# Locating the pressure that sets the band gap of NaYGe2O6 (P4/mmm)

The question was at which pressure the band gap of NaYGe2O6 (P4/mmm) comes to 3.673 eV, within 0.050 eV. We answered it with HSE06@PBE calculations in GPAW 26.7.0. Structural relaxation was carried out earlier with a separate method, PBEsol. Runs can be performed at 0, 4, 8 and 16 GPa, and at no other setting.

At 0 GPa, the first calculation gave 2.713 eV. The search began at an extreme setting. That run gave a value below the target. All remaining candidates therefore lie on one side. The next run, at 4 GPa, gives 2.980 eV.

A linear estimate from the last two runs places the target near 14.4 GPa. We used the nearest available setting, 16 GPa, and obtained 3.691 eV. This lies within the tolerance of the target value. No further runs are needed.